The volume per atom of Cu2Ir (CdI2 type) should come to 12.498 Å³, within 0.030 Å³. The question is which biaxial strain in the (0001) plane achieves this, and CHGNet 0.3.0 calculations in the chgnet package settle it. The calculations could be run only at -4.5, -3, -1.5 and 0 %.

We start at 0 %. The result is 13.139 Å³. So far the value is too high. Physics tells us that stretching a crystal usually gives it more volume. That points the search toward -3 %. The run there gives 12.741 Å³. The last two runs define a straight line. It hits the target at roughly -4.8 %. At -4.5 %, the nearest setting, the value is 12.492 Å³. That counts as a match for 12.498 Å³. The search stops after three runs.

The table that follows sums up the runs, from first to last.

```json
[
  {"strain (%)": 0, "volume per atom (Å³)": 13.139},
  {"strain (%)": -3, "volume per atom (Å³)": 12.741},
  {"strain (%)": -4.5, "volume per atom (Å³)": 12.492}
]
```